The question is at which pressure the lattice parameter a of AlNi2W (Heusler) reaches 5.7349 Å, within 0.0060 Å. We answer it with PBEsol calculations in VASP 6.6.1. In this protocol, the allowed settings are fixed to 0, 4, 8, 12 and 16 GPa. Intermediate settings cannot be run.

The first run, at 0 GPa, gives 5.8492 Å. Known from physics: pressure usually shortens the lattice parameters. With the current value too high, the search moves to 4 GPa and obtains 5.8169 Å. The last two runs, joined by a straight line, point to roughly 14.2 GPa. At 16 GPa, the nearest setting available, the result is 5.7326 Å. With this, the target of 5.7349 Å is met within the tolerance, and the search stops.